Among 12 crystals of space group R3, the aim was to find one whose formation energy is -1.43 eV/atom, give or take 0.07 eV/atom. Each candidate was calculated in turn with PBE, using the unnamed plane-wave code. The table below gives the mean nearest-neighbour distance for each candidate, taken from earlier calculations.

| candidate | mean nearest-neighbour distance (Å) |
|---|---|
| Mg5ZnSe6 | 2.55 |
| YGa3O6 | 1.98 |
| FeCo3Si3Ge | 2.32 |
| Mg2WGeO6 | 1.99 |
| MgTi2GeO6 | 1.94 |
| MnBiO3 | 2.03 |
| Sc3Al2GaN6 | 1.96 |
| Al7In2Ni6 | 2.46 |
| Ag3SI | 2.66 |
| AlGa5P6 | 2.38 |
| Co3IrSi4 | 2.34 |
| Mg4SiGeSn2O12 | 1.93 |

I chose candidates with one trend in mind: in earlier results for crystals of space group R3, those with a larger mean nearest-neighbour distance tend to have a higher formation energy.

For Ag3SI, the first candidate, the formation energy came out as -0.13 eV/atom. Since the result is above the target, I picked FeCo3Si3Ge, whose mean nearest-neighbour distance is smaller, at 2.32 Å. It came out at -0.45 eV/atom. Being above the target, this pointed towards a smaller mean nearest-neighbour distance, so I took Mg2WGeO6 next, with a mean nearest-neighbour distance of 1.99 Å, and got -2.12 eV/atom. Being below the target, this pointed towards a larger mean nearest-neighbour distance, so I took MnBiO3 next, with a mean nearest-neighbour distance of 2.03 Å, and got -1.39 eV/atom. This crystal fits the target, so no further candidates needed checking.